How to screen crystals of space group Immm for a target maximum zone-centre phonon frequency without LO shift

Here we look for a crystal with a maximum zone-centre phonon frequency without LO shift of 167 cm⁻¹, within 30 cm⁻¹, among 15 crystals of space group Immm. One candidate at a time is calculated with r2SCAN using the unnamed plane-wave code.

We already know the mean atomic mass of all candidates. It is listed below.

| candidate | mean atomic mass (u) |
|---|---|
| WB4 | 45 |
| MoB4 | 28 |
| SnPb2S3 | 105 |
| VCu2 | 59 |
| Hf3SnO8 | 65 |
| Zr3SnO8 | 43 |
| TaCu2 | 103 |
| NbCu2 | 73 |
| ZrTiSi2O8 | 27 |
| Hf2GeSnO8 | 56 |
| Ti3SnO8 | 33 |
| PtRh2 | 134 |
| HfTiGe2O8 | 42 |
| TiSi2 | 35 |
| PtRu2 | 132 |

Since earlier results for crystals of space group Immm show that a higher mean atomic mass mostly comes with a lower maximum zone-centre phonon frequency without LO shift, the mean atomic mass gives us a hint about where to look.

As a first try, TaCu2 gives 215 cm⁻¹.

Because the result is too high, we choose SnPb2S3, whose mean atomic mass of 105 u is higher. Its result is 206 cm⁻¹.

That is too high, so next is a crystal with a higher mean atomic mass: PtRu2, at 132 u. It gives 208 cm⁻¹.

Here PtRu2 breaks the rule of thumb, since its result lies further from the target. This shows that mean atomic mass is not everything, so we keep searching. Because the result is too high, we choose PtRh2, whose mean atomic mass of 134 u is higher. Its result is 188 cm⁻¹.

This is the crystal we were looking for, so the search is finished.